Calculations with MACE at the MACE-MPA-0 level were used to find the biaxial strain in the (001) plane for which the density of SnO2 (rutile) lies within 0.01 g/cm³ of 6.58 g/cm³. Only a fixed set of settings could be run, namely -1.6, -0.8, 0, +0.8 and +1.6 %.

At 0 %, the first calculation yielded 6.66 g/cm³. It is known that stretching a crystal usually lowers its density. Because the current value was too high, this pointed to +1.6 % as the next setting, and the run there gave 6.52 g/cm³. A straight line through the last two runs reaches the target at about +0.91 %. The nearest available setting is +0.8 %, and it gave 6.59 g/cm³. The run at +0.8 % gave 6.59 g/cm³, which meets the target of 6.58 g/cm³.